# Searching crystals of three elements for a target minimum direct gap

We want a crystal with a minimum direct gap of 3.407 eV, give or take 0.100 eV, from a set of 12 crystals of three elements. Each candidate gets its own HSE06@PBE calculation in GPAW. The crystal structures were relaxed beforehand with PBEsol. The mean atomic mass of each candidate is known in advance and listed here.

\begin{tabular}{lrr}
\hline
candidate & structure & mean atomic mass (u) \\
\hline
WSn2O5 & C2/m & 63 \\
Al4As3P & I-42m & 45 \\
Al2HgTe4 & I-4 & 109 \\
YPtSb & half-Heusler & 135 \\
MgZn2O3 & Immm & 34 \\
RbAuCl4 & P2\_1/c & 71 \\
Li2MoO4 & spinel & 25 \\
Pb2TeO5 & C2/c & 78 \\
HfGeO4 & P-4m2 & 53 \\
Na3I2Br & P4/mmm & 67 \\
Hf2SnO6 & C2 & 64 \\
Rb2PtCl6 & Fm-3m & 64 \\
\hline
\end{tabular}

The choice is guided by earlier results for crystals of three elements. There, crystals with a higher mean atomic mass mostly had a smaller minimum direct gap.

First up is Hf2SnO6, with a minimum direct gap of 5.363 eV. The result is too high. We move to Al2HgTe4, whose mean atomic mass is higher at 109 u, and get 1.917 eV. By a linear estimate, the target needs a mean atomic mass of about 90 u. Among the remaining crystals, Pb2TeO5 is closest at 78 u. Its result is 3.500 eV. That matches 3.407 eV within the tolerance, so this is our crystal.